## The density of Ga2In6Te7S (Amm2) as a function of strain along [100] under uniaxial stress

Calculations with PBE, run in VASP 6.6.1, were set up to find the strain along [100] under uniaxial stress at which the density of Ga2In6Te7S (Amm2) reached 5.766 g/cm³, give or take 0.006 g/cm³. Only a fixed set of settings was available for the simulations: -2, -1, 0, +1 and +2 %.

The search began at 0 %, which gave 5.736 g/cm³.
With the current value too low, the search drew on a basic fact: stretching a crystal usually lowers its density. Following it, the next run was made at -1 % and gave 5.766 g/cm³.
This result fell within the tolerance, so no further runs were needed. In all, the search took two runs.